Determination of the share of P replaced by As required for a target heat capacity at 300 K in TaP (I4_1md)

For TaP (I4_1md), the share of P replaced by As required to bring the heat capacity at 300 K to 22.51 J/(K·mol of atoms), within 0.09 J/(K·mol of atoms), was established by a series of PBEsol calculations with VASP 6.6.1. The search is limited to the values 0, 25, 50, 75 and 100 %, at which calculations can be performed.

A first run at 100 % gave 23.35 J/(K·mol of atoms). The first run sat at the edge of the available settings and exceeded the target. The search therefore moved inward to 50 %, where the result was 22.57 J/(K·mol of atoms). Agreement within the tolerance was thereby reached after two runs, and the search was ended.